## Worked example: the pressure at which La2YTaO7 (Cmmm) reaches a given volume per atom

The task is to find the pressure at which La2YTaO7 (Cmmm) has a volume per atom of 14.11 Å³, within 0.04 Å³. Each trial is an SCAN calculation in VASP. The calculations can be carried out only at the following settings: 0, 2.5, 5, 7.5 and 10 GPa.

Starting at 0 GPa, the result is 14.59 Å³. It is known that pressure lowers the volume per atom. With the present result too high, that points us towards 5 GPa, and the calculation there gives 14.12 Å³. This meets the target of 14.11 Å³ within the tolerance, and the search ends after two runs.